Task: find the thickness of a film with (11-20) faces at which AlB2 (P6/mmm) has a surface energy of 2.380 J/m² (tolerance 0.006 J/m²). Method: PBEsol, in Quantum ESPRESSO. Runs can be made only at 4.5, 6, 7.5 and 9 Å.

First result, at 7.5 Å, is 2.332 J/m².

The value is too low. One run does not give the direction, so a second run follows at 4.5 Å: 2.457 J/m².

Target bracketed by 4.5 Å and 7.5 Å. Next: 6 Å, giving 2.380 J/m².

This is within the tolerance, and the search ends.